The question is at which strain along [110] under uniaxial stress the maximum zone-centre phonon frequency without LO shift of LaTeCl (P4/nmm) equals 258.47 cm⁻¹, to within 2.00 cm⁻¹. It is answered by PBEsol calculations carried out in VASP 6.6.1. Runs are available only at the following settings: -3.6, -2.4, -1.2 and 0 %.

Starting at 0 %, the result is 235.96 cm⁻¹. The first run used a setting at one end of the available range and gave a value below the target. Only settings on one side remain. The next run uses −2.4 % and gives 257.43 cm⁻¹. The result agrees with the target of 258.47 cm⁻¹ within the tolerance. The search is complete after two runs.